A search was made for the strain along [0001] under uniaxial stress that brought the transverse strain of TiO2 (P3_121) to -0.236 %, within 0.040 %, using calculations with PBE in Quantum ESPRESSO 7.5. Runs were possible only at the following settings: -1, -0.5, +0.5 and +1 %.

The initial setting was -0.5 %, for which 0.219 % was obtained. The current value was too high, and because a crystal that is stretched in one direction usually shrinks across it, the search turned to the side this implied. At +1 % the result was -0.428 %. A linear estimate from the last two runs placed the target near +0.55 %. The run was made at the closest available setting, +0.5 %, and gave -0.214 %. The run at +0.5 % gave -0.214 %, which met the target of -0.236 %, so the search concluded after three runs.